Suppose we want the minimum direct gap of ZrNCl (R-3m) to be 2.375 eV, give or take 0.020 eV. What biaxial strain in the (0001) plane is needed? Calculations with LDA, using CP2K 2026.2, will tell us. Runs are possible at -4.5, -3, -1.5 and 0 %, and at no other settings in between or beyond these.

Starting at 0 %, we obtain 2.086 eV. Because the first run was already at an extreme setting and came out too low, only settings in the other direction remain. We therefore move to −3 %, which gives 2.375 eV. That falls within the tolerance, and the search is complete.